Tuning the lattice parameter a of NaBr (rock salt) by share of Na replaced by Li

At which share of Na replaced by Li does NaBr (rock salt) reach a lattice parameter a of 5.4108 Å, within 0.0300 Å? We answer this with PET-OMAD-S calculations in UPET. Only the settings 0, 25, 50, 75 and 100 % are available for runs.

We start at 0 % and obtain 5.9335 Å. Because the first run already sat at one end of the range and came out too high, the search can only move to one side. With 50 %, the result is 5.7074 Å. Going further in the same direction, 75 % returns 5.5708 Å. Still short of the target, though in the right direction, we continue to 100 % and get 5.4108 Å. Since this falls within the tolerance, no further run is needed.